The question was which of 9 crystals of space group R3 had a maximum zone-centre phonon frequency without LO shift of 1336 cm⁻¹, within 40 cm⁻¹. We calculated the maximum zone-centre phonon frequency without LO shift one candidate at a time, with PET-OMAD-S in UPET 0.3.1. From earlier calculations we already had the mean nearest-neighbour distance of each candidate, listed below.

| candidate | mean nearest-neighbour distance (Å) |
|---|---|
| SrHfC3N6 | 1.4349 |
| Zr3TeSe3S2 | 2.6193 |
| Al2Ga3InN6 | 1.9307 |
| Mg6TeSe5 | 2.5878 |
| SrSiSb | 2.7671 |
| MgZnSn2O6 | 2.0361 |
| TiWH2O6 | 1.5363 |
| Al3Ga3WO12 | 1.8910 |
| Ru4Si3Sn | 2.4323 |

Earlier work on crystals of space group R3 had shown that a larger mean nearest-neighbour distance mostly meant a lower maximum zone-centre phonon frequency without LO shift, so we chose accordingly.

We picked Mg6TeSe5 to start with, and it came out at 294 cm⁻¹.

The value was too low. Next came Al3Ga3WO12, a crystal with a smaller mean nearest-neighbour distance (1.8910 Å), and it gave 860 cm⁻¹.

Since the result was below the target, we moved to a smaller mean nearest-neighbour distance and took TiWH2O6 (1.5363 Å), which gave 1312 cm⁻¹.

That matched the target of 1336 cm⁻¹, and the search ended after three runs.